## A search by formation energy among crystals that contain zinc

Among 11 crystals that contain zinc, we look for one that reaches a formation energy of -1.199 eV/atom, within 0.030 eV/atom, calculating each candidate with PET-OMat-S+D3(BJ) in UPET.

We start from the mean atomic mass of each candidate, which the table gives:

| candidate | mean atomic mass (u) |
|---|---|
| ZnCu2GeSe4 (I-4) | 73 |
| Zn3Cd3Te5S (P3m1) | 100 |
| ZnTe (wurtzite) | 96 |
| Zn5TeSe2S2 (R3m) | 68 |
| MgZn2CdS4 (P3m1) | 49 |
| ZnCd2Te2Se (P3m1) | 104 |
| Zn3Pb3Te5S (P3m1) | 124 |
| ZnSiAs2 (I-42d) | 61 |
| Zn2CdHgTe2Se2 (Pmm2) | 107 |
| Mg3ZnSe2S2 (Fmm2) | 45 |
| Zn4Te3S (Cm) | 85 |

To choose among the candidates, the search uses what earlier results show for crystals that contain zinc, namely that a higher mean atomic mass mostly comes with a higher formation energy.

1. We begin with Zn5TeSe2S2 and obtain -0.648 eV/atom.
2. Since the value is too high, we choose MgZn2CdS4, with a lower mean atomic mass of 49 u. The calculation gives -0.958 eV/atom.
3. A lower mean atomic mass should bring the value down, so we try Mg3ZnSe2S2 (45 u) and find -1.198 eV/atom.

Mg3ZnSe2S2 meets the target with -1.198 eV/atom, after three runs.